Dependence of the density of Au (fcc) on share of Au replaced by Pd

Target: a density of 12.33 g/cm³ ± 0.30 g/cm³ for Au (fcc). Setting varied: share of Au replaced by Pd. Method: PBEsol in SIESTA 5.4.2. Runs are available only at 0, 25, 50, 75 and 100 %.

The first run, at 50 %, gives 15.97 g/cm³. Since the result lies above the target and the direction of change is not yet known, a second run follows at 75 %: 14.17 g/cm³. Moving on in the same direction to 100 % gives 12.21 g/cm³. The search is complete after three runs, since this value is within the tolerance. Linear interpolation between the runs places the exact value of 12.33 g/cm³ at about 98.5 %.